**Finding a crystal with a chosen formation energy among crystals that contain titanium**

Using PET-OMat-S in UPET 0.3.1, we calculate the formation energy of 15 crystals that contain titanium, one at a time, until we find one at -0.2164 eV/atom within 0.0400 eV/atom.

Here are the values of mean nearest-neighbour distance for the candidates, known from earlier calculations.

```
candidate   structure  mean nearest-neighbour distance (Å)
TiNbAl12W2     I4/mmm                                2.700
Ti2RuSi2       P4/mbm                                2.465
TiNbAl2Co8       P3m1                                2.439
Ti2NbN3         P-3m1                                2.141
Ti4Ir7Ge6       Im-3m                                2.596
TiNbAl2Pt4     P4/mmm                                2.761
Ti2AlN       P6_3/mmc                                2.273
TiAl5             R32                                2.766
Ti2SiGe          C2/m                                2.620
Ti3Al2W3C4      P-3m1                                2.232
Zr2TiWSi4        Pmm2                                2.606
TiNbCoRu         P4mm                                2.632
Ti3Ni4Si           Pm                                2.436
ZrTiAl6        P4/nmm                                2.790
TiNbV2N4         P3m1                                2.007
```

When choosing among crystals that contain titanium, it helps that a larger mean nearest-neighbour distance has mostly gone with a higher formation energy in earlier results for such crystals. We let this guide the search.

Our first calculation is for TiNbCoRu, with a result of -0.3404 eV/atom. That is too low, so next we take a crystal with a larger mean nearest-neighbour distance: TiNbAl12W2, whose mean nearest-neighbour distance is 2.700 Å. It gives -0.2804 eV/atom. Joining the last two results with a straight line points to a mean nearest-neighbour distance of about 2.773 Å. Among the remaining crystals, TiAl5 is closest with 2.766 Å. It yields -0.1916 eV/atom. With that, this crystal meets the target of -0.2164 eV/atom, and no further candidates need checking.